Notes on pressure and the target maximum zone-centre phonon frequency without LO shift of CdS (zinc blende)

Target: a maximum zone-centre phonon frequency without LO shift of 246.7 cm⁻¹ for CdS (zinc blende), within 2.0 cm⁻¹. To get there, the pressure is changed and each run is calculated in Quantum ESPRESSO 7.5 with PBEsol. Calculations are limited to 0, 2, 4, 6 and 8 GPa.

At 6 GPa the result is 268.6 cm⁻¹. Too high so far, and one run does not show which way to go. A second run at 8 GPa gives 278.9 cm⁻¹. Drawing a straight line through the two latest results points to roughly 1.7 GPa. At 2 GPa, the nearest setting, the value is 246.3 cm⁻¹. Target reached, and the search ends after three runs.

Below are the runs, in the order they were done.

```
pressure (GPa),"max. phonon at Γ, no LO shift (cm⁻¹)"
6,268.6
8,278.9
2,246.3
```